At what thickness of a film with (100) faces does the electron affinity of HfO2 (P4_2/nmc) reach 1.67 eV, within 0.01 eV? Calculations with HSE03 in the unnamed code answer this. PBEsol was used for the relaxation that preceded these calculations. Only 3.6, 5.4, 7.1 and 8.9 Å are open to calculation.

At 3.6 Å, the result is 1.70 eV. The result is too high, and the first run sat at the edge of the range. So only one direction is left. Running 7.1 Å gives 1.53 eV. Since the target falls between the values at 3.6 Å and 7.1 Å, 5.4 Å comes next. This gives 1.67 eV. This is within the tolerance. The search ends.